Finding the biaxial strain in the (001) plane that gives Si2GeN4 (P2_1/m) a set band gap

For Si2GeN4 (P2_1/m), the biaxial strain in the (001) plane that gives a band gap of 3.519 eV, within 0.008 eV, is sought with PBEsol calculations in VASP 6.6.1. The search is limited to runs at -3, -2, -1 and 0 %.

Starting at -1 % gives 3.601 eV.

One run cannot tell which way lowers the value. A run at -2 % gives 3.655 eV.

A linear estimate from the last two runs puts the target near +0.5 %. The closest setting, 0 %, yields 3.516 eV.

That meets the target of 3.519 eV within tolerance. The search stops here, after three runs.